One of 10 crystals of space group Pmm2 is wanted with an effective electron mass of 0.189 mₑ, within 0.020 mₑ. Candidates are calculated one at a time with PBE, using Quantum ESPRESSO.

Earlier calculations already provide the minimum direct gap of each candidate, listed in the table below.

\begin{tabular}{lr}
\hline
candidate & minimum direct gap (eV) \\
\hline
LaTaPb2O6 & 2.146 \\
Ba2SrZr3O9 & 3.456 \\
BaSrHfTiO6 & 2.588 \\
Ba2SrTi3O9 & 2.412 \\
LaNbPb2O6 & 2.138 \\
Zn2Cd2Te2SeS & 0.439 \\
YScIn2N4 & 1.403 \\
MgZnSeS & 1.969 \\
LiHf2AlO6 & 2.784 \\
Al3BAs2P2 & 0.704 \\
\hline
\end{tabular}

In earlier calculations on crystals of space group Pmm2, a larger minimum direct gap has mostly been accompanied by a larger effective electron mass, which gives the search a sensible direction.

1. First in line is LiHf2AlO6, with a calculated effective electron mass of 0.500 mₑ.
2. Since the value is above the target, the search moves to a crystal with a smaller minimum direct gap, namely YScIn2N4 (1.403 eV), which gives 0.203 mₑ.

The result sits close enough to the target to settle the matter, and the search ends with this crystal after two runs.